There are 14 crystals that contain phosphorus to choose from, and the goal is an effective hole mass of 1.193 mₑ within 0.040 mₑ. Candidates are calculated in turn with PBE in GPAW 26.7.0 with local orbitals. These runs start from structures that had already been relaxed with PBEsol. Here is the minimum direct gap of each candidate, taken from earlier calculations:

```
candidate,minimum direct gap (eV)
BP (zinc blende),3.47
Al2Ga2AsP3 (Pm),1.47
Al3In2P5 (Imm2),1.30
AgPN2 (I-42d),2.76
Al4GaP5 (I-4),2.10
AlP (zinc blende),3.28
Al4AsP3 (P-4m2),1.51
LiZnP (half-Heusler),1.77
Al2AsP (P3m1),1.96
Al2In2AsP3 (Pm),1.13
Ga2In2AsP3 (Pm),0.32
ZrCoP (half-Heusler),2.07
GaBP2 (P-4m2),0.79
TaPb2PO6 (Amm2),1.78
```

Among crystals that contain phosphorus, a larger minimum direct gap has mostly gone with a larger effective hole mass in earlier results, so the next candidate is chosen accordingly. First up is AgPN2. Its effective hole mass comes out at 1.253 mₑ. The result is above the target, so I moved to a crystal with a smaller minimum direct gap, namely ZrCoP at 2.07 eV. It gives 1.212 mₑ. The value is acceptably close to 1.193 mₑ, which makes this crystal the answer.